I ask at which biaxial strain in the (111) plane the density of OsSi (P2_13) reaches 13.41 g/cm³, within 0.04 g/cm³, and answer this with PBEsol calculations in GPAW 26.7.0. Only the settings -2, -1, 0, +1 and +2 % could be computed, so the answer has to be chosen from among them.

At −1 %, the first calculation yields 13.79 g/cm³. At this point my result was too high. It is known that stretching a crystal usually lowers its density, so the next setting I chose was +1 %, and it yielded 13.40 g/cm³. This is close enough to 13.41 g/cm³ to meet the tolerance, and I stopped there. I estimate by interpolation between the runs that 13.41 g/cm³ exactly is reached at about +0.95 %.